A search over pressure for a given mean nearest-neighbour distance in Ir (fcc)

For Ir (fcc), we look for the pressure that brings the mean nearest-neighbour distance to 2.7034 Å, allowing a tolerance of 0.0020 Å. Each run is a calculation with r2SCAN in VASP. It is worth stating the constraint explicitly: the only settings available for runs are 0, 5, 10 and 15 GPa.

We begin at 0 GPa and obtain 2.7248 Å. The value so far is too high. Since pressure usually brings the atoms closer together, the next setting should lie on the side this indicates, and so we take 5 GPa, which gives 2.7132 Å. From a linear estimate based on the last two runs, the target should lie near 9.2 GPa. The run at 10 GPa, as close as the settings allow, gives 2.7023 Å. This result is within the tolerance, so the search is finished.